For CoPd (WC type), the goal is a density of 10.670 g/cm³ within 0.010 g/cm³, and PBEsol calculations in VASP are used to find the strain along [11-20] under uniaxial stress that achieves it. Because the runs could be performed only at -2.4, -1.2, 0, +1.2 and +2.4 %, the search for the wanted value is restricted to these settings.

The first run, at 0 %, gives 10.767 g/cm³.
The value so far was too high. Because stretching a crystal usually lowers its density, the next run used +2.4 %, which gave 10.673 g/cm³.
The value is therefore acceptable, and the search concludes after two runs in total.